Which strain along [110] under uniaxial stress brings the uniaxial stress of SrCaZrTiO6 (P4/n) to 5.3 GPa? We accept results within 0.6 GPa. Each run is done with VASP at the PBE level. The list of possible settings is fixed: -2.4, -1.2, +1.2 and +2.4 %. Runs at other settings are not possible.

At −2.4 %, the first calculation gives −6.2 GPa. The last result is too low. The relevant physics is that more stretching needs more tensile stress. −1.2 % lies on the side this suggests. Its result is −3.0 GPa. The last two runs suggest, by a straight line, a setting of about +1.9 %. The closest we can use is +2.4 %. It gives 5.3 GPa. This value is close enough to the target of 5.3 GPa. The search took three runs.